The aim is to find the strain along [110] under uniaxial stress at which the Fermi velocity of HfCo2Si (P4/mmm) reaches 3.12 ×10⁵ m/s, within 0.01 ×10⁵ m/s. This is determined by a series of rev-vdW-DF2 calculations in CP2K. All structures were first relaxed using PBEsol, and the present calculations were performed on these relaxed structures. Within this study, a crystal can be evaluated at -1, -0.5, 0, +0.5 and +1 % only.

The search begins at 0 %, where the result is 3.03 ×10⁵ m/s. The value is too low. Since one run alone does not indicate the direction, a further calculation is performed at −0.5 %. It yields 3.08 ×10⁵ m/s. A linear estimate from the last two runs places the target near −0.90 %. The closest setting available is −1 %, which yields 3.12 ×10⁵ m/s. This agrees with the target of 3.12 ×10⁵ m/s within the tolerance, and the search ends after three runs.